The goal is a volume per atom of 10.508 Å³ for SiC (P6_3mc), give or take 0.020 Å³. The question is what biaxial strain in the (0001) plane gets there. We use PBE calculations in ABINIT 10.8.3 to find out. Runs were possible at a fixed set of settings only. These were -2.4, -1.6, -0.8 and 0 %.

The first run is at -2.4 %. It gives 10.050 Å³. The current value is too low. Here the physics helps, since stretching a crystal usually gives it more volume. The next setting is therefore -1.6 %. It gives 10.199 Å³. A straight line through the last two runs hits the target at about +0.06 %. The nearest available setting is 0 %. It gives 10.500 Å³. That is within the tolerance, and the search ends.